What we want is the pressure at which ZnCu (CsCl type) has a Fermi velocity of 13.644 ×10⁵ m/s, give or take 0.009 ×10⁵ m/s. To find it, we run PBEsol calculations in GPAW. Before guessing, remember that the setting can only be 0, 4, 8 and 12 GPa, because those are the runs we are able to do.

First we try 0 GPa, which gives 13.521 ×10⁵ m/s.

Because the first run used an extreme setting and undershot, every remaining candidate lies on the same side. Next up is 4 GPa, and it comes out at 13.587 ×10⁵ m/s.

From a linear estimate based on the last two runs, the target should be near 7.5 GPa, so the next run is at 8 GPa, the nearest available, giving 13.647 ×10⁵ m/s.

Here the result is inside the tolerance, and the search is done after three runs.